### Search for a specified ionisation energy in sheets that contain tungsten

Which of 9 sheets that contain tungsten has an ionisation energy of 5.939 eV, within 0.040 eV? We answer this by calculating the ionisation energy of one candidate after another with HSE06@PBE in GPAW. The calculations start from structures previously relaxed with r2SCAN+D3(BJ).

The band gap of each candidate is known from earlier calculations and is listed below.

```
candidate,form,band gap (eV)
W2MoSe2S4,single layer,2.2
WS3,2 layers,1.6
W2SeS3,single layer,2.3
WMoSe2S2,5 layers,1.4
WMo3S8,single layer,2.3
WMoTe2S2,3 layers,1.5
WS2,2 layers,1.9
WMoTe4,single layer,1.5
W2MoS6,single layer,2.2
```

Earlier results for sheets that contain tungsten link a larger band gap to a higher ionisation energy in most cases, and the candidates are chosen accordingly.

As the first candidate, WMoSe2S2 has an ionisation energy of 5.166 eV. To raise the result, we select W2MoS6, with a larger band gap of 2.2 eV. Its value is 5.967 eV. With a result matching 5.939 eV, this crystal is the one sought, identified after two runs.